How to pick, from crystals that contain sulfur, a crystal with a given band gap

Here we search among 14 crystals that contain sulfur for a crystal with a band gap of 0.931 eV, give or take 0.040 eV. Each candidate is calculated separately with PBE0 in VASP 6.6.1. The geometry of each crystal was taken from a previous relaxation, which used PBE+D3(BJ) as its method. We already know the mean atomic mass for all candidates, and it is listed below.

<table>
<tr><th>candidate</th><th>structure</th><th>mean atomic mass (u)</th></tr>
<tr><td>Bi3Sb3Te6Se2S</td><td>Cm</td><td>129.85</td></tr>
<tr><td>SiS2</td><td>Ibam</td><td>30.74</td></tr>
<tr><td>ZrSnS4</td><td>P3m1</td><td>56.36</td></tr>
<tr><td>PtSnS4</td><td>P2/m</td><td>73.67</td></tr>
<tr><td>W2Se3S</td><td>P3m1</td><td>106.11</td></tr>
<tr><td>TiSn2Se3S3</td><td>P3m1</td><td>68.71</td></tr>
<tr><td>Ga2SeS</td><td>P-6m2</td><td>62.62</td></tr>
<tr><td>PtSnS4</td><td>P-3m1</td><td>73.67</td></tr>
<tr><td>In2S3</td><td>P-3m1</td><td>65.16</td></tr>
<tr><td>HfPtS4</td><td>P2/m</td><td>83.64</td></tr>
<tr><td>Al2S3</td><td>P-3m1</td><td>30.03</td></tr>
<tr><td>SnSeS</td><td>C2/m</td><td>76.58</td></tr>
<tr><td>Hf2Se3S</td><td>P-3m1</td><td>104.33</td></tr>
<tr><td>Sb4Se3SI4</td><td>Pm</td><td>105.30</td></tr>
</table>

Earlier results for crystals that contain sulfur show that those with a higher mean atomic mass mostly have a smaller band gap, and we can use this to guide our choice.

Our first choice is In2S3. Its band gap turns out to be 2.007 eV.

The result is too high. Following our rule, we turn to Hf2Se3S, which has a higher mean atomic mass of 104.33 u, and obtain 1.590 eV.

Since the result is too high, the next candidate should have a higher mean atomic mass. Bi3Sb3Te6Se2S, at 129.85 u, gives 0.908 eV.

That is close enough to 0.931 eV, which makes this crystal the one we wanted. We needed three runs to find it.